The biaxial strain in the (0001) plane is sought at which the volume per atom of NbWMo (P3m1) reaches 15.891 Å³, within 0.020 Å³. This is answered by calculations with PBEsol in Quantum ESPRESSO 7.5. Only the settings -3, -2, -1 and 0 % are available for runs.

At 0 %, a first value of 16.028 Å³ is obtained. −1 % is chosen next. The reason is that the current value is too high and stretching a crystal usually gives it more volume. The run at −1 % gives 15.883 Å³.

The result is close enough to 15.891 Å³, and the search is complete. If the runs are interpolated, 15.891 Å³ is reached at about −0.94 %.